Searching crystals that contain aluminium for a chosen Young's modulus

Which of 9 crystals that contain aluminium has a Young's modulus of 275.64 GPa, within 6.00 GPa? We calculate the Young's modulus of one candidate at a time with revPBE in the unnamed code. The table below shows the mean nearest-neighbour distance of every candidate, taken from earlier calculations.

\begin{tabular}{lrr}
\hline
candidate & structure & mean nearest-neighbour distance (Å) \\
\hline
AlRuO3 & cubic perovskite & 2.02 \\
AlSbO3 & cubic perovskite & 2.05 \\
AlP & wurtzite & 2.39 \\
AlAs & wurtzite & 2.49 \\
ScAlO3 & cubic perovskite & 1.99 \\
BaTaAlPbO6 & F-43m & 2.16 \\
Li3AlGa2O6 & C2/m & 2.02 \\
AlBiO3 & cubic perovskite & 2.07 \\
TaAlPb2O6 & Fm-3m & 2.14 \\
\hline
\end{tabular}

Earlier data on crystals that contain aluminium suggest that the mean nearest-neighbour distance and the Young's modulus move apart: a larger mean nearest-neighbour distance mostly comes with a lower Young's modulus. The choice of candidates follows this.

The search starts with ScAlO3. Its Young's modulus is 307.00 GPa. Too high. We turn to AlBiO3, whose mean nearest-neighbour distance is larger at 2.07 Å, and obtain 272.89 GPa. This is the crystal the search is after, found after two runs.